Our task is to find, among 14 films with (111) faces, a crystal whose electron affinity is 3.76 eV, within 0.10 eV. Each candidate is calculated in turn with PBEsol, using Quantum ESPRESSO. The band gap of each candidate is known from earlier calculations and is listed below.

```
candidate	crystal structure	film	band gap (eV)
MoO2(111)	–	8 Å, O at the surface	0.156
CaBrCl(111)	–	8 Å, Br at the surface	4.877
CaCl2(111)	fluorite	15.3 Å	4.913
Sn(111)	diamond	3.8 Å, H-capped	0.659
Li2O(111)	–	13 Å, Li at the surface	3.066
Na2O(111)	–	13 Å, Na at the surface	1.679
Cs2SnCl6(111)	Fm-3m	11.9 Å	2.769
Si(111)	diamond	9.4 Å, H-capped	1.006
Ge(111)	diamond	6.6 Å, H-capped	0.656
Cs2SnI6(111)	Fm-3m	6.7 Å	0.560
Ge4Cl(111)	–	13 Å, H-capped, Cl at the surface	0.193
Cu2O(111)	Pn-3m	7.4 Å	0.627
BaCl2(111)	fluorite	4.2 Å	5.196
Cs2GeCl6(111)	Fm-3m	17.7 Å	2.241
```

For films with (111) faces, earlier results suggest that band gap and electron affinity mostly move in opposite directions. A candidate with a larger band gap is therefore likely to have a smaller electron affinity, and we choose accordingly.

The first candidate is Na2O(111), and its electron affinity comes out as 1.43 eV. Since we are below the target, we choose a crystal with a smaller band gap. MoO2(111), at 0.156 eV, gives 4.52 eV. By a straight-line estimate, we want a band gap of about 0.531 eV. The remaining candidate closest to this is Cs2SnI6(111), at 0.560 eV, and it gives 5.14 eV. Contrary to the rule of thumb, Cs2SnI6(111) took us further from the target. The band gap is evidently not the only factor, so we carry on. Since we are above the target, we choose a crystal with a larger band gap. Si(111), at 1.006 eV, gives 3.79 eV. The search is finished, since this crystal comes close enough to 3.76 eV. It took four runs.